The question for Ba2ZrVS6 (P-3m1) is which biaxial strain in the (11-20) plane gives a volume per atom of 23.6 Å³ within 0.1 Å³. Runs with PBE in VASP settle it. Runs are possible only at -1.5, -0.75, 0, +0.75 and +1.5 %, so the answer is limited to these settings.

We start at 0 % and obtain 24.1 Å³. The value so far is too high. Since stretching a crystal usually gives it more volume, the next run moves to -0.75 %. It gives 23.9 Å³. A linear estimate from the last two runs puts the target near -1.87 %. We run at -1.5 %, the closest available setting, and obtain 23.6 Å³. With this, the target is met and the search is complete.